## Looking through crystals of two elements for the right transverse speed of sound

The question was which of 9 crystals of two elements has a transverse speed of sound of 3.109 km/s, within 0.100 km/s. I calculated the transverse speed of sound one candidate at a time with LDA in VASP 6.6.1. For each candidate, the mean nearest-neighbour distance is known from previous calculations:

| candidate | structure | mean nearest-neighbour distance (Å) |
|---|---|---|
| SrO | NiAs type | 2.53 |
| ZnHg | P4/mmm | 2.78 |
| Si3Ge | R-3m | 2.36 |
| Mg2Ni | I4/mcm | 2.59 |
| Al2Co | Cmmm | 2.45 |
| In2Cd | antifluorite | 2.91 |
| Pt3Pb | Cu3Au type | 2.86 |
| PbTe | rock salt | 3.20 |
| YNi2 | cubic Laves | 2.61 |

For crystals of two elements, previous results suggest that the mean nearest-neighbour distance and the transverse speed of sound mostly move in opposite directions. Candidates with a larger mean nearest-neighbour distance should therefore have a lower transverse speed of sound, and I chose on that basis.

The first candidate was PbTe, and its transverse speed of sound came out as 1.852 km/s. The value was below the target. Going to a smaller mean nearest-neighbour distance meant In2Cd, at 2.91 Å, which gave 0.941 km/s. That moved away from the target. So for In2Cd the mean nearest-neighbour distance alone doesn't decide it. Since the result was too low, I moved to a crystal with a smaller mean nearest-neighbour distance, Al2Co (2.45 Å), and got 3.590 km/s. A linear estimate from the last two results gives a mean nearest-neighbour distance of about 2.53 Å. The nearest candidate still left was SrO (2.53 Å), which gave 3.137 km/s. That puts it within the tolerance, so I stopped the search with this crystal.